At which biaxial strain in the (001) plane does the density of NaLi2TiCuSe4 (P-42m) come to 3.44 g/cm³, within 0.01 g/cm³? This is determined with PBE in VASP. Calculations are available only at -3, -2, -1 and 0 %.

The first run, at −3 %, gives 3.53 g/cm³. The result is too high. It is known that stretching a crystal usually lowers its density, which points to −1 %. The run at −1 % gives 3.44 g/cm³. The result matches the target of 3.44 g/cm³ within tolerance, and no further runs are needed.